We want the mean nearest-neighbour distance of BaB6 (Pm-3m) to equal 1.91 Å, within 0.01 Å. The setting we vary is the biaxial strain in the (111) plane. Each run is a PBEsol calculation in GPAW. Only the following settings can be chosen for a run: -1.5, 0, +1.5 and +3 %.

First we try 0 %. We obtain 1.94 Å.

The current value is too high. Here the physics helps, since stretching a crystal usually moves its atoms apart. The next setting is therefore −1.5 %. It gives 1.92 Å.

The result is close enough to the target of 1.91 Å. We can stop the search now.